The aim here is to find the share of Si replaced by Sn at which Si3GeO8 (Immm) has a lattice parameter b of 6.74 Å, to within 0.03 Å. The runs were done with PBE in VASP. Bear in mind that we can only look at 0, 33.3, 66.7 and 100 %, since those are the settings for which runs can be done here.

At 66.7 %, the starting point, the result is 6.56 Å. This falls short of the target, but a single run cannot tell which way to go. A second run at 33.3 % gives 6.21 Å.

That step took the value the wrong way. A run on the other side, at 100 %, yields 6.73 Å. This is within the tolerance of the target, so the search stops here after three runs.